### Exercise: screening crystals of space group C2/m by formation energy

Among 8 crystals of space group C2/m, one with a formation energy of -1.50 eV/atom, within 0.08 eV/atom, is to be found. Candidates are calculated one by one with SevenNet-l3i5 in SevenNet. For each candidate, the mean nearest-neighbour distance is available from earlier calculations, as listed here.

\begin{tabular}{lr}
\hline
candidate & mean nearest-neighbour distance (Å) \\
\hline
Sr2TaRuO6 & 2.118 \\
AgIrRu2 & 2.690 \\
Zn2Si2GeO8 & 1.730 \\
Zr2Ti3N5 & 2.139 \\
Mn4FeNiB4 & 1.992 \\
MgZn2SnO4 & 2.137 \\
Ni2PdPt & 2.619 \\
Y6ScInN8 & 2.399 \\
\hline
\end{tabular}

We can be guided by a trend seen before in crystals of space group C2/m: those with a larger mean nearest-neighbour distance mostly have a higher formation energy. The first candidate is Zr2Ti3N5, and its formation energy comes out as -1.69 eV/atom. Since the value is too low, we look for a larger mean nearest-neighbour distance. Y6ScInN8, at 2.399 Å, gives -1.49 eV/atom. The result fits the target of -1.50 eV/atom, so this is the crystal we wanted. In all, the search took two runs.